The share of Al replaced by In that gives ScAl3O6 (Cm) a chosen density

The target is a density of 5.75 g/cm³ for ScAl3O6 (Cm), within 0.10 g/cm³. The setting to vary is share of Al replaced by In. Each run uses LDA in CP2K 2026.2. The settings at which a calculation may be performed are restricted to 0, 33.3, 66.7 and 100 %.

The first run is at 100 %. It gives 6.41 g/cm³. An end setting was tried first, and the value was too high. The remaining settings all lie on one side of it. Next comes 33.3 %, which gives 4.78 g/cm³.

The last two runs give a straight line. That line hits the target at roughly 73 %. So the next run is at 66.7 %. It yields 5.71 g/cm³. This is within the tolerance. The search ends here.